Finding the thickness of a film with (11-20) faces that gives HfTiNbN3 (P3m1) a chosen work function

The work function of HfTiNbN3 (P3m1) is to be brought to 3.140 eV, within 0.030 eV, by varying the thickness of a film with (11-20) faces. Each run is an HSE06 calculation in the unnamed code. The crystal structures were relaxed beforehand with r2SCAN. Only the settings 4.6, 6.2, 7.7 and 9.3 Å are available for runs.

A first run at 4.6 Å yields 3.393 eV. Since the first run sat at one end of the range and came out too high, only the settings on the opposite side are left. 7.7 Å is next and gives 3.046 eV. The runs at 4.6 Å and 7.7 Å bracket the target. A run at 6.2 Å, between them, gives 3.147 eV. That is within the tolerance. The search stops here, after three runs.